## Picking from films that contain bismuth the crystal closest to a target ionisation energy

Which of these 14 films that contain bismuth has an ionisation energy of 5.1 eV, within 0.1 eV? We find out by calculating one candidate after another with PBE in CP2K 2026.2. Known band gaps of the candidates, from earlier calculations:

\begin{tabular}{lrrr}
\hline
candidate & crystal structure & film & band gap (eV) \\
\hline
Bi2SeO2(101) & I4/mmm & 7.5 Å & 1.611 \\
Al2GaBiO6(0001) & – & 9 Å, Bi at the surface & 3.675 \\
Cd4BiPCl2(11-20) & – & 9 Å, Bi at the surface & 0.546 \\
SrBiBrO2(100) & Cmcm & 5.9 Å & 2.238 \\
CuBiTeO(100) & P4/nmm & 8.1 Å & 0.177 \\
NbSi2BiO8(100) & I-4m2 & 6.9 Å & 2.156 \\
Li3YBi2(10-10) & P-3m1 & 8.1 Å & 0.267 \\
YBiO3(11-20) & P3m1 & 3.8 Å & 3.340 \\
TaBiO4(110) & I4\_1/amd & 5.3 Å & 3.064 \\
Ga5BiSb4(11-20) & R3m & 8.9 Å & 0.426 \\
GaBiO3(001) & C2/m & 13.8 Å & 1.925 \\
Li3Bi(10-11) & P6\_3/mmc & 11.2 Å & 0.617 \\
AlBiO3(001) & C2/m & 13.5 Å & 1.597 \\
TaSi2BiO8(100) & I-4m2 & 10.3 Å & 2.476 \\
\hline
\end{tabular}

In earlier results for films that contain bismuth, band gap and ionisation energy mostly rise together: a larger band gap, a higher ionisation energy. That tells us where to look. First candidate: Bi2SeO2(101). Its ionisation energy comes out at 4.9 eV. Since that is too low, we pick a crystal with a larger band gap, namely GaBiO3(001) at 1.925 eV. It gives 5.1 eV. That matches the target of 5.1 eV, so this crystal is the one, found after two runs.